I looked for the biaxial strain in the (0001) plane that brings the density of Sr3CdIrO6 (R-3c) to 7.452 g/cm³, within 0.020 g/cm³, using LDA in the unnamed code. Only -1.6, -0.8, 0, +0.8 and +1.6 % are available as settings for the runs, so intermediate values can't be checked directly.

Starting at −0.8 %, the result is 7.526 g/cm³.

The value so far is too high. Since stretching a crystal usually lowers its density, the next setting to try is +0.8 %, which gave 7.368 g/cm³.

A straight line through the last two runs hits the target at about −0.05 %. The nearest setting available is 0 %, which gives 7.446 g/cm³.

That sits within the tolerance of the target, so no further runs are needed. Total: three runs.